**Searching crystals of space group R3m for a given bulk modulus**

Which of the 10 crystals of space group R3m has a bulk modulus of 37.8 GPa, give or take 4.0 GPa? I checked one candidate at a time with r2SCAN+rVV10 calculations in the unnamed code. The table below collects the formation energy of the candidates from earlier calculations.

| candidate | formation energy (eV/atom) |
|---|---|
| ZrTiSn2O6 | -2.61 |
| BN | -1.41 |
| Cs2TiBr3Cl3 | -2.10 |
| ZrTiSnPbO6 | -2.64 |
| MoTeS | -0.63 |
| Mo2TeSeS2 | -0.76 |
| Sb2Te2S | -0.16 |
| Bi5Sb3 | 0.00 |
| AlGaSbAs | -0.35 |
| MoSeS | -0.91 |

Among crystals of space group R3m, a higher formation energy has mostly gone with a lower bulk modulus in earlier results. That steered which candidate I picked next.

MoTeS came first and gave 51.0 GPa. Since the result was too high, I moved to a crystal with a higher formation energy, AlGaSbAs (-0.35 eV/atom), and got 65.3 GPa. Against the rule of thumb, AlGaSbAs took the result further from the target, which shows that the formation energy isn't all that matters. Since the result was too high, I moved to a crystal with a higher formation energy, Bi5Sb3 (0.00 eV/atom), and got 37.5 GPa. Since this is within the tolerance, this crystal is the answer, found after three runs.